Finding the biaxial strain in the (100) plane that gives Ca2WN2 (C2/m) a prescribed density

The density of Ca2WN2 (C2/m) is to be brought to 5.915 g/cm³, with a tolerance of 0.020 g/cm³, by varying the biaxial strain in the (100) plane. All values are obtained from PBE calculations in VASP. It is assumed that runs are possible at -1.5, 0, +1.5 and +3 % and at no other settings.

A first run is made at 0 %, and a value of 5.771 g/cm³ is obtained. The next setting is fixed by the observation that stretching a crystal usually lowers its density. As the present value is too low, the run is made at −1.5 %. It gives 5.916 g/cm³. The result agrees with the target within the tolerance, so the search is stopped after two runs. If the results are interpolated, exactly 5.915 g/cm³ is expected at about −1.49 %.